The question was at which biaxial strain in the (0001) plane the density of Si11Sn (R3) reaches 2.659 g/cm³, within 0.010 g/cm³. We answered it with LDA calculations in GPAW 26.7.0. Only the settings 0, +1.5, +3 and +4.5 % were available for the runs.

A first run was made at 0 % and gave 2.866 g/cm³. Because stretching a crystal usually lowers its density and the last result was too high, the next setting followed directly: +1.5 %. Its run gave 2.797 g/cm³.

The last two runs, joined by a straight line, pointed to about +4.5 %. The next run was at +4.5 %, the nearest available setting, and gave 2.664 g/cm³. This was close enough to 2.659 g/cm³, which ended the search after three runs.